# Finding the shear strain between [001] and [100] at which ScNbO4 (Cmmm) reaches a given effective hole mass

The question is at which shear strain between [001] and [100] the effective hole mass of ScNbO4 (Cmmm) reaches 2.185 mₑ, within 0.004 mₑ. I answered it with PBE calculations in Quantum ESPRESSO 7.5. The available settings for runs are 0, +2.25, +4.5 and +6.75 %, and no others.

I started at 0 %, which gives 2.175 mₑ.

With the first run at the limit of the range giving a value that was too low, every remaining setting lies on one side of it. Next in line was +2.25 %, which gave 2.187 mₑ.

The result is within the tolerance. The search is finished after two runs.

Between the runs, interpolation gives 2.185 mₑ at about +1.88 %.